## Finding the strain along [100] under uniaxial stress that gives Al3As2P (I-4m2) a chosen minimum direct gap

At which strain along [100] under uniaxial stress does the minimum direct gap of Al3As2P (I-4m2) come to 1.56 eV, within 0.01 eV? This is answered with LDA in Quantum ESPRESSO 7.5. The calculations cover only the settings 0, +0.75, +1.5 and +2.25 %.

The first run, at 0 %, gives 1.69 eV.

Too high a result at the end of the range leaves only one direction open. The first run gave such a result. The next run therefore uses +1.5 %. It yields 1.59 eV.

A straight line through the last two runs reaches the target at about +1.95 %. The nearest setting available is +2.25 %. It gives 1.54 eV.

No setting meets the target of 1.56 eV. It lies between the results for +1.5 % and +2.25 %, which are neighbours. Both miss the tolerance. The nearest result is 1.54 eV, from +2.25 %. Linear interpolation puts the target at about +1.95 %.